The aim is to find the pressure at which the maximum zone-centre phonon frequency without LO shift of ZnCu (CsCl type) equals 223.2 cm⁻¹, within a tolerance of 2.0 cm⁻¹. The calculations use PET-OMAD-S in UPET 0.3.1. The set of settings at which calculations were possible is limited to 0, 2.5, 5 and 10 GPa.

The starting point is 0 GPa, for which the calculation returns 204.8 cm⁻¹. A value that is too low at an extreme setting leaves only one direction open. Accordingly, 2.5 GPa was examined next, and it gave 214.2 cm⁻¹. A linear estimate from the last two runs places the target near 4.9 GPa. The closest setting that can be used is 5 GPa, and there the value is 223.1 cm⁻¹. This value meets the target of 223.2 cm⁻¹ within the tolerance, so no further runs are required.